This search concerns Ca3SnO (Pm-3m): which share of Sn replaced by Ge brings its lattice parameter a to 4.7912 Å, within 0.0070 Å? Each run is a calculation with SevenNet-l3i5 in SevenNet. Only the settings 0, 33.3, 66.7 and 100 % are available for runs.

The first run, at 0 %, gives 4.8500 Å. The first value, obtained at the extreme setting, exceeds the target. Only one side is left open, and the next run, with 33.3 %, gives 4.8143 Å. A linear estimate through the two latest runs gives about 55 %. The run at the nearest setting, 66.7 %, yields 4.7771 Å. Since 33.3 % and 66.7 % are neighbours among the available settings and bracket the target of 4.7912 Å without either meeting the tolerance, no suitable setting exists. The better of the pair is 66.7 %, which gives 4.7771 Å. A linear fit between the two results puts the crossing at about 54 %.

The runs described above are tabulated here in chronological order.

| share replaced (%) | a (Å) |
|---|---|
| 0 | 4.8500 |
| 33.3 | 4.8143 |
| 66.7 | 4.7771 |